For CsPbF3 (Amm2), we look for the share of F replaced by Cl at which the density comes to 4.4 g/cm³, allowing a deviation of 0.1 g/cm³. Each run uses PBE in VASP. Calculations are available only at the following settings: 0, 66.7, 83.3 and 100 %.

A first calculation at 100 % returns 4.0 g/cm³. Since the opening run sat at an end of the available settings and fell short of the target, the search can move in one direction only. The next candidate is 83.3 %, which yields 4.2 g/cm³. Drawing a straight line through the last two points gives an estimate of about 67 %. We run the nearest setting, 66.7 %, and get 4.4 g/cm³. That value lies close enough to the target of 4.4 g/cm³, and the search stops after three runs.